**Dependence of the strain normal to the plane of TiCo6Ge6 (P6/mmm) on biaxial strain in the (11-20) plane**

This section finds the biaxial strain in the (11-20) plane giving TiCo6Ge6 (P6/mmm) a strain normal to the plane of −1.52 %, within 0.20 %, using MACE-MPA-0 calculations in MACE 0.3.16. Runs exist for -2, -1, +1 and +2 % only. Other settings are not covered.

Run 1: +1 %, result −0.78 %.

+2 % is chosen next. The value so far is too high, and a crystal that is stretched in a plane usually gets thinner across it. The run with +2 % gives −1.52 %.

That lies within the tolerance, so no further runs are made.